Screening crystals of space group I4_1/a that contain oxygen by band gap

This exercise looks for a band gap of 0.48 eV, within 0.10 eV, among 9 crystals of space group I4_1/a that contain oxygen. Candidates are run one after the other with PBE in VASP. These calculations start from structures relaxed with r2SCAN.

For guidance we use the mean atomic mass, which is known for all candidates:

| candidate | mean atomic mass (u) |
|---|---|
| CaAu2O4 | 71.1 |
| BaAu2O4 | 85.0 |
| SrAu2O4 | 77.9 |
| Au2PbO4 | 95.0 |
| SrWO4 | 55.9 |
| BaWO4 | 64.2 |
| CaWO4 | 48.0 |
| LuVO4 | 48.3 |
| WPbO4 | 75.8 |

Among crystals of space group I4_1/a that contain oxygen, a higher mean atomic mass has mostly gone with a smaller band gap in earlier results. The search uses this to choose candidates.

Starting with CaWO4, we get 4.02 eV.

Since the value is above the target, the next choice is BaAu2O4, whose mean atomic mass is higher at 85.0 u. The result is 1.50 eV.

The value is too high. Au2PbO4, with a higher mean atomic mass of 95.0 u, comes next and gives 0.46 eV.

This crystal is the one that was looked for, and the search ends.